This search looks for the strain along [010] under uniaxial stress that gives HfTiO4 (C2/m) a transverse strain of -0.496 %, within 0.090 %. All runs use PBEsol in Quantum ESPRESSO. The available settings are -3, -1.5, +1.5 and +3 %. No others can be run.

First setting -1.5 %. The value comes out as 0.497 %.
The result is too high. From physics, a crystal that is stretched in one direction usually shrinks across it. That points to +1.5 % as the next setting. +1.5 % gives -0.443 %.
This is within the tolerance. The search ends here.